**Which strain along [100] under uniaxial stress gives Zr2Pb4Sb2O13 (Imm2) the wanted volume per atom**

Here is how I found the strain along [100] under uniaxial stress at which Zr2Pb4Sb2O13 (Imm2) has a volume per atom of 14.330 Å³, to within 0.010 Å³. All runs were done with r2SCAN in VASP 6.6.1. Runs are possible only at -3.6, -2.4, -1.2 and 0 %, so that is the set of settings to choose from.

To begin with I tried 0 %, which gave 14.566 Å³. Since the value was too high and stretching a crystal usually gives it more volume, the sensible next step was -1.2 %. It gave 14.489 Å³. On a straight line through the previous two points the target falls at about -3.7 %. Taking the nearest setting, -3.6 %, gave 14.336 Å³. Since this lies within the tolerance, the search was complete after three runs.